## Biaxial strain in the (0001) plane as a route to a target maximum atomic spin moment in Cr2PtTe4Se2 (P3m1)

At which biaxial strain in the (0001) plane does the maximum atomic spin moment of Cr2PtTe4Se2 (P3m1) reach 2.892 μB, within 0.006 μB? Calculations with rev-vdW-DF2 in VASP answer this. The search is limited to the settings -1.5, 0, +1.5 and +3 %, since runs are possible there and nowhere else.

A first run at +1.5 % gives 2.848 μB.

The value lies below the target. Since the direction is not yet known, a second run follows at -1.5 %. It gives 2.769 μB.

A linear estimate from the last two runs points to about +3.2 %. The closest setting on offer is +3 %. It gives 2.889 μB.

This is within the tolerance, and the search ends after three runs.